## Searching films with (11-20) faces that contain nitrogen for a target work function

The aim was to find, among 12 films with (11-20) faces that contain nitrogen, a crystal whose work function equals 1.979 eV to within 0.090 eV. Each candidate was calculated in turn using PBEsol in GPAW. The table below gives the mean nearest-neighbour distance of every candidate as known from previous calculations.

| candidate | crystal structure | film | mean nearest-neighbour distance (Å) |
|---|---|---|---|
| NbN(11-20) | WC type | 8.8 Å | 2.1382 |
| Sr4Ca6N5(11-20) | – | 9 Å, Sr at the surface | 2.3125 |
| ZnSiN2(11-20) | R-3m | 4.2 Å | 1.9265 |
| Na3N(11-20) | P6/mmm | 4.4 Å | 2.3643 |
| TaWN2(11-20) | P-6m2 | 4.3 Å | 2.0896 |
| WN(11-20) | WC type | 7.1 Å | 2.1208 |
| ScAlInN3(11-20) | P3m1 | 4.7 Å | 2.0877 |
| Nb2CN(11-20) | P3m1 | 4.9 Å | 1.9910 |
| Sc5In5As4N6(11-20) | – | 8 Å, As at the surface | 2.2750 |
| Ca6Mg4N5(11-20) | – | 9 Å, Mg at the surface | 2.1469 |
| Ba2N(11-20) | R-3m | 7.9 Å | 2.5002 |
| MoN(11-20) | WC type | 8.5 Å | 2.1050 |

The selection relied on a trend seen in earlier results for films with (11-20) faces that contain nitrogen, in which a larger mean nearest-neighbour distance usually accompanies a smaller work function.

1. The initial candidate was ScAlInN3(11-20), whose work function came out at 4.381 eV.
2. With the result above the target, the search moved to Ba2N(11-20), whose mean nearest-neighbour distance is larger at 2.5002 Å, and obtained 1.979 eV.

This crystal thus satisfies the target of 1.979 eV and concludes the search.